## Finding the strain along [0001] under uniaxial stress that gives InNi (P6/mmm) a chosen volume per atom

The question here is at which strain along [0001] under uniaxial stress the volume per atom of InNi (P6/mmm) reaches 16.90 Å³, within 0.02 Å³. We answer it with PBEsol calculations in the unnamed code. Keep in mind that runs are possible only at -1.2, 0, +1.2 and +2.4 %, and at no other setting.

The first run is at 0 %, and it gives 16.77 Å³. The result is too low. It helps to recall that stretching a crystal usually gives it more volume. Following that, we try +2.4 %, which gives 17.03 Å³.

A straight line through the two most recent points crosses the target at about +1.2 %. Running at the nearest setting, +1.2 %, gives 16.90 Å³. This result is close enough to the target of 16.90 Å³, which ends the search.